Which of these 14 point defects in crystals that contain germanium has a maximum gap near the Fermi level of 0.686 eV? We accept anything within 0.070 eV and check candidates one by one with r2SCAN calculations in GPAW 26.7.0.

Here is the change in volume per atom for each candidate, known from earlier calculations:

```
candidate  crystal structure                      defect  change in volume (%)
SiGe2                  I-4m2  Sn-doped, cell of 30 atoms                  1.52
Si7Ge                     Pm                     7.14% P                 -1.00
Si3Ge3N8                P31c  Sb-doped, cell of 28 atoms                  2.80
Ru4Si3Ge                  R3  Ga-doped, cell of 32 atoms                 -0.12
SiGe                   P-6m2                     4.17% P                 -0.47
Si3Ge2                    Cm  As-doped, cell of 30 atoms                  0.25
Ge2SiN4               P2_1/m                     12.5% O                  3.08
Ge3N4                  I-43d   C-doped, cell of 28 atoms                  1.09
GeSnTeS                  R3m                     14.3% P                 -0.58
GeSnO4               P-42_1m  In-doped, cell of 24 atoms                  1.46
Si2GeN4               spinel   O-doped, cell of 28 atoms                  1.64
SiGe2Sn                I-42d  Sb-doped, cell of 32 atoms                  2.15
Si2GeSn                  R3m  Ga-doped, cell of 28 atoms                 -1.72
GeN2                    Pa-3  As-doped, cell of 24 atoms                  2.42
```

We can use a trend from earlier results: among point defects in crystals that contain germanium, the change in volume per atom and the maximum gap near the Fermi level mostly rise together. So when the maximum gap near the Fermi level should be larger, we pick a candidate whose change in volume per atom is larger. We start with Ga-doped Si2GeSn, and its maximum gap near the Fermi level comes out as 0.220 eV. This is below the target. The next crystal is GeSnTeS with 14.3% P, whose change in volume per atom of -0.58 % is larger. It gives 0.291 eV. With the value below the target, As-doped Si3Ge2 is tried next for its larger change in volume per atom of 0.25 %. The result is 0.678 eV. This is the one, so we stop the search here.